Target: a Drude plasma energy of 5.07 eV for LaTe (rock salt), with a tolerance of 0.01 eV. The setting to vary is the pressure, and the calculations use r2SCAN in the unnamed plane-wave code. The settings available for the runs are 0, 1.5, 3 and 4.5 GPa, and no others.

First setting: 0 GPa. Result: 4.96 eV. The value from the first run, made at the extreme setting, is too low. With only one direction left, we take 3 GPa next. The result is 5.17 eV. A straight line through the last two runs reaches the target at about 1.6 GPa. The nearest available setting is 1.5 GPa, which gives 5.07 eV. That is within the tolerance, and the search ends after three runs.